Among 15 crystals that contain hafnium, one is sought with a density of 6.14 g/cm³, within 0.10 g/cm³. Since each density must be calculated with PBE in the unnamed code, the candidates are taken one by one. The following table gives the known mean atomic mass of every candidate.

| candidate | mean atomic mass (u) |
|---|---|
| KHf2BiO6 (Fm-3m) | 70.1 |
| ZrHfO4 (Pmmn) | 55.6 |
| Hf2TiSnO8 (P2) | 54.3 |
| ScHfN2 (P4/nmm) | 62.9 |
| Ba2SrHf3O9 (Cmmm) | 69.4 |
| HfSiS (P4/nmm) | 79.5 |
| CaHfH6 (R-3m) | 28.1 |
| Ba2HfPbO6 (P4/mmm) | 75.6 |
| Sr2ZrHfO6 (I4/m) | 54.1 |
| Hf2Si3C5 (P3m1) | 50.1 |
| ZrHfGe2O8 (I-4) | 45.2 |
| Zr2HfGeO8 (Amm2) | 46.8 |
| HfPtSi (half-Heusler) | 133.9 |
| ZrHf2Si4SnO16 (Immm) | 39.0 |
| HfTiSi2 (Pmc2_1) | 70.6 |

The choice is guided by earlier results for crystals that contain hafnium, which show that those with a higher mean atomic mass mostly have a higher density. The search opens with HfSiS. Its density is 7.87 g/cm³. The value is above the target, which points to a lower mean atomic mass. Accordingly, Zr2HfGeO8 (mean atomic mass 46.8 u) is calculated and gives 6.85 g/cm³. The result exceeds the target. The next candidate therefore has a lower mean atomic mass: ZrHf2Si4SnO16 (39.0 u), which gives 6.22 g/cm³. Since this is within the tolerance, this crystal is the one that was looked for.